Which of 11 crystals that contain vanadium has a Debye temperature of 332.56 K, within 20.00 K? The Debye temperature is calculated with PBE in VASP 6.6.1, one candidate at a time. Earlier calculations provide the volume per atom listed below for each candidate.

```
candidate             volume per atom (Å³)
VNi2Si (Pmm2)                         11.7
TaVN2 (Pmm2)                           9.9
TaVC (P3m1)                           12.5
Cs4VInP4 (I222)                       36.0
VFeSb (half-Heusler)                  16.2
V2Pb2O7 (Fd-3m)                       12.6
NaLiV2O4 (P-3m1)                       9.0
VB (rock salt)                         9.8
VSi2 (P6_422)                         12.8
TiVSi2 (Pmmm)                         13.8
VB2 (P6/mmm)                           7.8
```

Among crystals that contain vanadium, those with a larger volume per atom have mostly had a lower Debye temperature in earlier results, and the search uses this.

The search starts with VB, which gives 805.58 K.

This is too high, so the next candidate has a larger volume per atom: VFeSb, with 16.2 Å³. It gives 366.19 K.

Too high. Next is a crystal with a larger volume per atom: Cs4VInP4, at 36.0 Å³. It gives 121.36 K.

No crystal met the search. The wanted volume per atom, inferred from the results and the rule guiding the search, lies between 16.2 Å³ and 36.0 Å³. No remaining candidate has a value in that range. The result nearest to it was VFeSb's, 366.19 K.